## Candidates for a given effective hole mass from crystals that contain cadmium

Among 11 crystals that contain cadmium, which one has an effective hole mass of 0.250 mₑ? The tolerance is 0.020 mₑ. Candidates are calculated one after another with LAK in VASP. The atomic positions and cell shapes were taken from a prior PBEsol relaxation.

The table below gives the band gap of each candidate, taken from earlier calculations.

```
candidate	structure	band gap (eV)
Cd4Te2SeS	Pmm2	1.21
Cs2CdPbBr6	Fm-3m	2.60
Cd6TeS5	P3m1	0.32
CdPb5Te6	C2/m	0.54
Cd5SeS4	R3m	1.55
MgZn3Cd3Se7	R3m	1.80
Cd5HgSeS5	P3m1	1.17
CdPbSe2	P-4m2	1.23
MgCd2S3	Pmn2_1	2.45
Mg3Cd2O5	I4/mmm	1.81
ZnCdHgSe3	Imm2	0.90
```

Earlier results for crystals that contain cadmium show that those with a larger band gap mostly have a larger effective hole mass. This trend guides the choice of candidates.

First, Cd5SeS4 is calculated. The result is 0.464 mₑ.

The target is lower than this result. A candidate with a smaller band gap is therefore chosen. CdPb5Te6, at 0.54 eV, gives 0.261 mₑ.

This crystal fulfils the target of 0.250 mₑ. The search is complete.